Which of 12 crystals of space group P-31m comes to a volume per atom of 16.89 Å³, give or take 0.30 Å³? To find out, PET-OMat-S calculations in UPET are run for one candidate at a time.

The candidates are listed below together with their known mean atomic mass.

```json
[
  {"candidate": "CdAs2O6", "mean atomic mass (u)": 40},
  {"candidate": "CaCo2O6", "mean atomic mass (u)": 28},
  {"candidate": "CdP2O6", "mean atomic mass (u)": 30},
  {"candidate": "BaSb2O6", "mean atomic mass (u)": 53},
  {"candidate": "CaRh2O6", "mean atomic mass (u)": 38},
  {"candidate": "SrAs2O6", "mean atomic mass (u)": 37},
  {"candidate": "Ti2N", "mean atomic mass (u)": 37},
  {"candidate": "Zr10Sn7", "mean atomic mass (u)": 103},
  {"candidate": "ZrW5N6", "mean atomic mass (u)": 91},
  {"candidate": "Zr4Al2CN", "mean atomic mass (u)": 56},
  {"candidate": "Ge6O", "mean atomic mass (u)": 65},
  {"candidate": "W2Si", "mean atomic mass (u)": 132}
]
```

Among crystals of space group P-31m, a higher mean atomic mass has generally gone together with a larger volume per atom in earlier results, which helps to decide which candidate to try.

The first candidate is SrAs2O6, with a calculated volume per atom of 12.98 Å³. To bring the result up, a crystal with a higher mean atomic mass is needed, and Ge6O, with a mean atomic mass of 65 u, gives 17.87 Å³. A linear estimate through the previous two points places the target at a mean atomic mass near 59 u. Of the untried candidates, Zr4Al2CN with 56 u lies closest and comes out at 17.00 Å³. This result lies within the tolerance, and the crystal is the one sought.